Finding a target band gap in crystals that contain selenium

The task is to find, among 11 crystals that contain selenium, a crystal with a band gap of 1.93 eV, give or take 0.10 eV. We compute the candidates one by one with HSE03 in VASP. All crystal structures had been relaxed with PBEsol before these calculations. The table lists the known mean atomic mass of every candidate.

| candidate | structure | mean atomic mass (u) |
|---|---|---|
| Zn2TeSe | R3m | 84.3 |
| Zn2HgTe2Se | I-4m2 | 110.9 |
| Zn2SeS | P3m1 | 60.4 |
| Cd3Te2Se | P-6m2 | 111.9 |
| CdSn2PbTe3Se | Pmmm | 127.4 |
| MgPbTeSe | R3m | 109.5 |
| Pb6Te2Se3S | P3m1 | 147.3 |
| Mg2Cd2Te2SeS | Pmm2 | 80.0 |
| LaCuSeO | P4/nmm | 74.4 |
| Pb4SeS3 | R-3m | 125.5 |
| Cd2TeSe | R3m | 107.8 |

We use a trend from earlier results for crystals that contain selenium: where the mean atomic mass is higher, the band gap is mostly smaller.

1. We start with Cd2TeSe, which gives 0.91 eV.
2. Too low. Next is Mg2Cd2Te2SeS, whose mean atomic mass is lower, at 80.0 u. The result is 1.86 eV.

That matches 1.93 eV. The search ends after two runs.